For InP (zinc blende), the goal is a bulk modulus of 60 GPa, with a tolerance of 1 GPa. The setting to vary is the biaxial strain in the (110) plane, and each run is a PBEsol calculation in Quantum ESPRESSO. The available runs cover -2, -1, 0, +1 and +2 % and nothing in between.

The first run, at +1 %, gives 63 GPa.

The value is above the target. One point gives no direction, so we try 0 % next and get 67 GPa.

Drawing a straight line through the last two points puts the target near +1.8 %. The closest setting we can use is +2 %, and it yields 58 GPa.

The search ends without a match. The target, 60 GPa, falls between the results for +1 % and +2 %, two adjacent settings, yet both miss it by more than the tolerance. The nearest result is 58 GPa, from +2 %. Drawing a straight line between the two results puts the target at roughly +1.6 %.